Among 17 crystals of space group R3m, we look for one whose band gap comes to 2.27 eV within 0.10 eV, calculating the band gap with r2SCAN in VASP 6.6.1 for one candidate after another.

Previous calculations have already established the formation energy of the candidates, and these values are listed here.

```
candidate    formation energy (eV/atom)
AgAuSeS                          0.1033
NbMoSiC                         -0.2425
InAgSn                           0.1316
Y2CdP2Br2                       -1.3832
Ag2HN                            0.6246
CsYBr2Cl2                       -2.3075
AgAsSe2                         -0.0520
MgSc2O4                         -3.5213
AlHgAsSe                        -0.4645
MgAlIn3CdS8                     -0.9986
Al4CdAs4Te                      -0.5519
Co3Ni3Pd                         0.0625
Cd2SnPb2Se5                     -0.6049
NaScPBr                         -1.4977
ZrNbPb2O6                       -2.4612
Cs2SnBr3Cl3                     -1.6739
ZrVC2                           -0.1635
```

Earlier results for crystals of space group R3m show that those with a higher formation energy mostly have a smaller band gap. This guides the choice among the candidates.

Taking InAgSn as the first candidate, we obtain a band gap of 0.00 eV. Being too low, this points towards a lower formation energy. The candidate Cs2SnBr3Cl3, with a formation energy of -1.6739 eV/atom, gives 2.32 eV. The value lies within the tolerance, so this is the crystal the search was meant to find.